# Identification of a crystal with a specified formation energy among crystals that contain magnesium

Calculations with PET-MAD-S 1.6 in UPET 0.3.1 were run one candidate at a time to find which of 11 crystals that contain magnesium gives a formation energy of −1.12 eV/atom within 0.04 eV/atom.

Earlier calculations had given the following values of mean nearest-neighbour distance for the candidates.

| candidate | structure | mean nearest-neighbour distance (Å) |
|---|---|---|
| YMg2 | P6/mmm | 3.13 |
| MgCd4S5 | I-4 | 2.50 |
| Mg3ZnTe3Se | R3m | 2.66 |
| Mg3Cd3TeSe2S3 | P31m | 2.52 |
| Mg4Cu3AuSn4 | P-43m | 2.69 |
| Mg2Zn2HgSe5 | I-4m2 | 2.52 |
| Mg14AlCd | P-6m2 | 3.11 |
| Mg4AlIn3 | R-3m | 3.04 |
| Na2Mg2SbP | P4mm | 2.81 |
| MgZn3S4 | I-42m | 2.35 |
| Mg3SeS2 | I-4m2 | 2.48 |

Previous results for crystals that contain magnesium had shown that a larger mean nearest-neighbour distance was mostly accompanied by a higher formation energy, and the next pick was based on this. Run one was done for YMg2 and gave −0.07 eV/atom. The value was above the target. Mg3ZnTe3Se followed, with a smaller mean nearest-neighbour distance of 2.66 Å, and yielded −1.03 eV/atom. To bring the value down, a smaller mean nearest-neighbour distance was needed. Mg3Cd3TeSe2S3, at 2.52 Å, was calculated and returned −1.10 eV/atom. This crystal satisfied the criterion, and the search was closed.